A band gap of 1.487 eV, within 0.200 eV, is sought among 14 films that contain oxygen, calculating the candidates one by one with PBE+D3 in CP2K.

Earlier calculations supply the mean nearest-neighbour distance of the candidates, which the table below collects.

| candidate | crystal structure | film | mean nearest-neighbour distance (Å) |
|---|---|---|---|
| MgZnO2(110) | – | 8 Å, Zn at the surface | 2.120 |
| Cd2As2O7(110) | C2/m | 5.6 Å | 1.816 |
| AlNO4(100) | I-4 | 6.9 Å | 1.410 |
| SiGeO4(010) | Pc | 10.2 Å | 1.655 |
| LaCuSeO(100) | P4/nmm | 4.1 Å | 2.361 |
| GeO2(001) | P4_12_12 | 9.0 Å | 1.737 |
| TeO2(001) | P4_32_12 | 5.6 Å | 1.960 |
| SnO2(0001) | P3_221 | 6.3 Å | 1.999 |
| CuBiTeO(100) | P4/nmm | 6.0 Å | 2.395 |
| Al2O3(100) | C2/m | 11.6 Å | 1.795 |
| MgO(001) | – | 8 Å, Mg at the surface | 2.081 |
| LaLuO3(11-20) | P3m1 | 5.6 Å | 2.178 |
| CdO(110) | rock salt | 11.7 Å | 2.329 |
| GeSnO4(010) | Cmmm | 10.0 Å | 1.960 |

For films that contain oxygen, earlier results show that a larger mean nearest-neighbour distance mostly goes with a smaller band gap, and this guides the choice. The calculation for CdO(110), taken first, yields 0.000 eV. This result is too low, so a crystal with a smaller mean nearest-neighbour distance is taken next: SnO2(0001), with a mean nearest-neighbour distance of 1.999 Å. It gives 1.372 eV. With this value inside the tolerance, the search is complete after two runs.